# Finding the shear strain between [010] and [001] at which Ni3Cu3Sn2 (Pm) reaches a chosen mean nearest-neighbour distance

This part asks at which shear strain between [010] and [001] the mean nearest-neighbour distance of Ni3Cu3Sn2 (Pm) comes to 2.5530 Å, with a tolerance of 0.0007 Å. To answer this, calculations were run with r2SCAN in the unnamed code. It should be kept in mind that runs are possible only at 0, +1.5, +3 and +4.5 %.

A first run is made at 0 %, and it gives 2.5671 Å. Since the first result was too high and it came from the setting at the very end of the range, the search had to move in the only direction left. This led to +1.5 %, which gave 2.5635 Å. The change went the right way without reaching the target. Going further, to +3 %, gives 2.5584 Å. Following a straight line through the last two points, the target should be reached at about +4.6 %. At +4.5 %, the closest setting available, the result is 2.5531 Å. Since this lies within the tolerance, no further runs are needed.